## Target mean nearest-neighbour distance for Ti3CoRuMo (P4mm): search over the biaxial strain in the (001) plane

Sought is the biaxial strain in the (001) plane at which Ti3CoRuMo (P4mm) has a mean nearest-neighbour distance of 2.6548 Å (within 0.0010 Å). Calculations with MACE-MPA-0 in MACE are used for this. No settings other than -1, -0.5, 0, +0.5 and +1 % are accessible for the runs.

A first run at +1 % gives 2.6612 Å. Because stretching a crystal usually moves its atoms apart, a value that is too high indicates on which side the next setting should lie. The setting +0.5 % was taken and yielded 2.6550 Å. The target of 2.6548 Å is reached within the tolerance. No further settings were tried.